Finding the strain along [010] under uniaxial stress at which TiSi2O6 (C2) reaches a set density

For TiSi2O6 (C2), find the strain along [010] under uniaxial stress at which the density comes to 2.555 g/cm³ within 0.005 g/cm³. Each run is a calculation with PBEsol in VASP 6.6.1. Runs can be done only at -2, -1, 0, +1 and +2 %.

To begin, 0 % is tried, giving 2.502 g/cm³. So far the result is too low, and stretching a crystal usually lowers its density. This points to -1 % as the next setting. It gives 2.529 g/cm³. By a linear estimate from the last two runs, the target lies near -2.0 %. The closest setting available, -2 %, gives 2.556 g/cm³. Since this lies within the tolerance of the target value, no further runs are needed.